### The biaxial strain in the (0001) plane required for a target band gap in LaYScAlO6 (R3)

At which biaxial strain in the (0001) plane does LaYScAlO6 (R3) attain a band gap of 4.18 eV, to within 0.03 eV? This was determined from PBEsol calculations performed with VASP. Calculations are available only at the following settings: -0.8, 0, +0.8 and +1.6 %.

The first run, at 0 %, gives 4.51 eV. This lies above the target. A second run at +0.8 %, needed to determine the direction of change, yields 4.34 eV. The straight line through the last two points meets the target at roughly +1.55 %. We therefore ran +1.6 %, the nearest available setting, and obtained 4.17 eV. With the target of 4.18 eV reproduced within the tolerance, the search is complete.